## Searching crystals of three elements for a target maximum zone-centre phonon frequency without LO shift

We want a crystal among 12 crystals of three elements whose maximum zone-centre phonon frequency without LO shift is 190.68 cm⁻¹ to within 30.00 cm⁻¹. Each candidate is calculated separately with PBE+D3(BJ) in ABINIT 10.8.3. The mean nearest-neighbour distance of every candidate is known from earlier calculations and listed below.

| candidate | structure | mean nearest-neighbour distance (Å) |
|---|---|---|
| Al2SeS | P-6m2 | 2.3817 |
| AuSbS2 | P4mm | 2.5180 |
| Ga2TeSe | P3m1 | 2.5128 |
| BeBrCl | Pbam | 2.0810 |
| CdSnS2 | R3m | 2.5455 |
| SiCO4 | Cmmm | 1.6204 |
| In2SeS | P-3m1 | 2.5976 |
| AlPS4 | P-42c | 2.1037 |
| In2SeS | P-6m2 | 2.5982 |
| LiHO | P4/nmm | 1.2914 |
| ZnSn3O4 | I4mm | 2.0985 |
| Cs2SnBr6 | Fm-3m | 2.9156 |

In earlier results on crystals of three elements, the maximum zone-centre phonon frequency without LO shift was mostly lower for those with a larger mean nearest-neighbour distance. This trend guides the choice. We begin with Ga2TeSe. Its maximum zone-centre phonon frequency without LO shift comes out as 288.77 cm⁻¹. To bring the value down, the next choice has a larger mean nearest-neighbour distance: In2SeS (P-3m1), with 2.5976 Å, giving 281.21 cm⁻¹. The last result is above the target, so In2SeS (P-6m2) follows, whose mean nearest-neighbour distance of 2.5982 Å is larger. It yields 267.09 cm⁻¹. Since the value exceeds the target, we pick Cs2SnBr6, with a larger mean nearest-neighbour distance of 2.9156 Å. Its result is 200.20 cm⁻¹. This crystal is the one that was looked for, so the search ends after four runs.